Among 11 crystals of two elements, a crystal with a density of 4.12 g/cm³ ± 0.20 g/cm³ is sought. Candidates are calculated one after another using VASP at the PBEsol+rVV10 level. For guidance, the mean atomic mass of every candidate, known in advance, is tabulated below.

| candidate | mean atomic mass (u) |
|---|---|
| SnO2 (rutile) | 50.2 |
| CaCl2 (rutile) | 37.0 |
| LaP (rock salt) | 84.9 |
| GaF (zinc blende) | 44.4 |
| MoSe2 (P6_3/mmc) | 84.6 |
| TaN (NiAs type) | 97.5 |
| Cu2O (Pn-3m) | 47.7 |
| ZnS (wurtzite) | 48.7 |
| ZnS (P6_3mc) | 48.7 |
| BN (zinc blende) | 12.4 |
| TaS2 (CdI2 type) | 81.7 |

Among crystals of two elements, a higher mean atomic mass has mostly been found together with a higher density in earlier results, and the search is guided accordingly.

A first calculation for GaF gave a density of 3.50 g/cm³. As the last result is too low, ZnS (wurtzite), with a higher mean atomic mass (48.7 u), was calculated next and gave 4.22 g/cm³. The result lies within the tolerance, and the crystal is taken as the one that was looked for.